Using PET-MAD-S 1.6 in UPET, runs on Ag4Bi (Ccce) are made at several values of pressure until the density comes to 10.004 g/cm³, within 0.010 g/cm³. It should be recorded that runs were possible at 0, 0.5, 1 and 1.5 GPa and at no other settings.

Starting at 0 GPa, the calculation yielded 9.931 g/cm³. It is known that pressure raises the density. As the present value is too low, the search moved to 0.5 GPa, which gave 10.002 g/cm³. This result falls within the accepted tolerance around the target of 10.004 g/cm³. No further setting was tested.